ZrNi2Si2 (I4/mmm): pressure required for a given density

Task: find the pressure that brings the density of ZrNi2Si2 (I4/mmm) to 6.98 g/cm³ (tolerance 0.01 g/cm³). Method: LDA, program: ABINIT 10.8.3. The set of settings for which results can be obtained is limited to 0, 2.5, 5 and 7.5 GPa.

A first calculation at 0 GPa returns 6.73 g/cm³.

With the value too low, the next setting is chosen on the side indicated by physics: pressure raises the density. This gives 2.5 GPa, with the result 6.81 g/cm³.

The linear estimate from the last two runs is about 7.8 GPa. The next run is at the nearest setting, 7.5 GPa, and gives 6.98 g/cm³.

The result lies within the tolerance, and the search stops here, after three runs.

For reference, the runs are tabulated here in the order in which they were carried out.

| pressure (GPa) | density (g/cm³) |
|---|---|
| 0 | 6.73 |
| 2.5 | 6.81 |
| 7.5 | 6.98 |